Among 8 crystals that contain gallium, a crystal with a maximum zone-centre phonon frequency without LO shift of 327.7 cm⁻¹, within 20.0 cm⁻¹, was sought. Candidates were calculated one after another with PET-OMat-S in UPET. For each candidate, the volume per atom from earlier calculations is collected in the table below.

\begin{tabular}{lrr}
\hline
candidate & structure & volume per atom (Å³) \\
\hline
Cr3GaB4 & Pmmm & 8.823 \\
GaBi3Br3 & Pm-3m & 33.364 \\
Al2GaAs3 & Imm2 & 23.633 \\
Sc5GaN6 & P-6m2 & 13.276 \\
GaNiCu & P3m1 & 12.649 \\
Al3Ga3Sb5P & P3m1 & 28.605 \\
Ga3BSbP3 & P3m1 & 20.196 \\
ScAlGa6N8 & C2/m & 9.866 \\
\hline
\end{tabular}

Earlier results for crystals that contain gallium showed that those with a larger volume per atom mostly had a lower maximum zone-centre phonon frequency without LO shift, and this guided the choice of candidates. First, Cr3GaB4 was calculated, with a result of 907.9 cm⁻¹. The result was too high. A candidate with a larger volume per atom was therefore chosen, GaBi3Br3 at 33.364 Å³, and it gave 103.4 cm⁻¹. A straight line through the last two results placed the target at a volume per atom of about 26.522 Å³. Of the remaining candidates, Al3Ga3Sb5P came nearest, with 28.605 Å³, and gave 403.1 cm⁻¹. The search ended without a match. Based on the results and the rule that guided the search, the wanted crystal should have had a volume per atom between 28.605 Å³ and 33.364 Å³, but none of the untried candidates fell in that range. The closest result was that of Al3Ga3Sb5P, at 403.1 cm⁻¹.